Goal for CoNi2B3 (C2/m): find the pressure at which its lattice parameter a reaches 7.2318 Å, within 0.0020 Å. We calculate this with r2SCAN in VASP. The available settings are limited to 0, 1.5, 3 and 6 GPa, and the answer must be sought among these.

We started at 0 GPa and got 7.2411 Å. The value so far is too high. Since pressure usually shortens the lattice parameters, the next run uses 3 GPa, which gives 7.2225 Å.

From a straight line through the two latest results, the target should be near 1.5 GPa. At 1.5 GPa, the closest option, the result is 7.2314 Å. Close enough to 7.2318 Å, so we're done.